## Finding the thickness of a film with (11-20) faces that gives MgZn2O3 (P3m1) the mean nearest-neighbour distance we want

We run MACE with MACE-MPA-0 on MgZn2O3 (P3m1) and change the thickness of a film with (11-20) faces until the mean nearest-neighbour distance lands on 1.9304 Å, within 0.0020 Å. Here the calculations cover 4.8, 6.5, 8.1 and 9.7 Å and no other settings.

We begin with 4.8 Å, which gives 1.9188 Å.

Starting at an end of the range, we get a value that is too low. That leaves one direction to search in. 8.1 Å comes next and gives 1.9465 Å.

The target falls between what we get at 4.8 Å and at 8.1 Å. We try 6.5 Å, in between, and it gives 1.9302 Å.

We are within the tolerance now, so we can stop. In total it takes three runs.